Locating a target elastic constant C11 within crystals that contain cobalt

The elastic constant C11 of 12 crystals that contain cobalt is computed candidate by candidate at the r2SCAN level in VASP 6.6.1 until a value of 340.5 GPa within 6.0 GPa is obtained. Values of the formation energy from earlier calculations are given below for all candidates.

\begin{tabular}{lrr}
\hline
candidate & structure & formation energy (eV/atom) \\
\hline
CoSi & CsCl type & -0.351 \\
CoPdO2 & R-3m & -1.098 \\
Ta2Co & I4/mcm & -0.184 \\
Hf2Co & I4/mcm & -0.235 \\
CoSn & P6/mmm & 0.033 \\
Al4GaCo5 & P4/mmm & -0.497 \\
CoSi & P2\_13 & -0.505 \\
ZrCo2 & cubic Laves & -0.159 \\
FeCo & CsCl type & -0.228 \\
FeCo2Pb & Heusler & 0.265 \\
Al4Co2AgRu & I4/mmm & -0.453 \\
GaFeCo2 & Heusler & -0.279 \\
\hline
\end{tabular}

For crystals that contain cobalt, it is known from earlier results that the elastic constant C11 is mostly lower where the formation energy is higher. This relation is applied when candidates are chosen.

Calculation of the first candidate, Hf2Co, gives 199.7 GPa. Since this result is too low, a crystal with a lower formation energy is selected next: CoPdO2, with −1.098 eV/atom, which gives 343.4 GPa. This result is within the tolerance, so this crystal was identified as the one sought.